### Matching a target Debye temperature within a set of crystals that contain lead

The task is to identify which of 11 crystals that contain lead has a Debye temperature of 311.9 K, within 8.0 K. The Debye temperature is calculated with PBEsol in VASP 6.6.1, one candidate at a time.

For each candidate, the volume per atom is available from earlier calculations. The values are as follows.

| candidate | structure | volume per atom (Å³) |
|---|---|---|
| La3PbTe4 | Pm-3m | 33.1 |
| PbCl2 | Pnma | 25.5 |
| GePbO4 | Cmmm | 11.7 |
| PbCN2 | R-3m | 17.0 |
| CaPbF4 | P4/mmm | 15.2 |
| SrPb | Cmcm | 35.4 |
| SnPbSe2 | P4/mmm | 27.5 |
| Pb3Te2Se | P-3m1 | 31.7 |
| Pb3SeS2 | I4/mmm | 26.6 |
| Si7PbC8 | Pm | 11.2 |
| PbO | rock salt | 17.1 |

Earlier results for crystals that contain lead show that those with a larger volume per atom mostly have a lower Debye temperature. This guides the choice of candidates.

Starting with SrPb, one obtains a Debye temperature of 162.9 K.

This is too low, so a crystal with a smaller volume per atom is taken next. The choice is Pb3SeS2, with a volume per atom of 26.6 Å³, and it gives 222.1 K.

A straight line through the last two results puts the target at a volume per atom of about 13.3 Å³. Of the remaining candidates, GePbO4 comes closest, at 11.7 Å³, and gives 375.4 K.

A linear estimate from the last two results places the target near a volume per atom of 17.9 Å³. The nearest remaining candidate is PbO, with 17.1 Å³, which yields 247.2 K.

A linear estimate from the two latest results gives a volume per atom of approximately 14.4 Å³. Of the candidates not yet calculated, CaPbF4 lies nearest at 15.2 Å³, and it yields 309.5 K.

The search among the crystals is therefore complete, with this crystal meeting the target of 311.9 K.